**Finding a match for a given effective electron mass in crystals that contain antimony**

Task: find which of 10 crystals that contain antimony has an effective electron mass of 0.54 mₑ, within 0.05 mₑ. The effective electron mass is calculated for one candidate at a time, with PBE in Quantum ESPRESSO. The candidates and their band gap, as found in earlier calculations, are as follows.

| candidate | structure | band gap (eV) |
|---|---|---|
| BSbO4 | P6_422 | 2.08 |
| Li3SbAs2O6 | C2/m | 0.61 |
| Ti2Pb4Sb2O13 | Imm2 | 1.37 |
| K4NbSbO6 | P3 | 2.83 |
| Ag6BiSbSe6 | R3 | 0.70 |
| ScGaSb2Te5Se | Pm | 0.45 |
| SiSbAsO7 | P6_3 | 2.16 |
| K3SbS4 | R3c | 2.13 |
| Al2GaSbAs2 | I-4m2 | 0.75 |
| Zr2Co2SbAs | R3m | 1.07 |

Earlier results for crystals that contain antimony show that a larger band gap mostly goes with a larger effective electron mass. This guides the choice.

1. Run 1 is Al2GaSbAs2. The effective electron mass comes out at 0.06 mₑ.
2. Too low, so we look for a larger band gap. Ti2Pb4Sb2O13 has 1.37 eV. It gives 0.32 mₑ.
3. A linear estimate puts the target at about 1.89 eV in band gap. The nearest candidate left is BSbO4, with 2.08 eV. Result: 0.42 mₑ.
4. Below target. Next candidate: SiSbAsO7, whose band gap is larger at 2.16 eV. Result: 0.50 mₑ.

This crystal fits the target 0.54 mₑ. The search ends here, after four runs.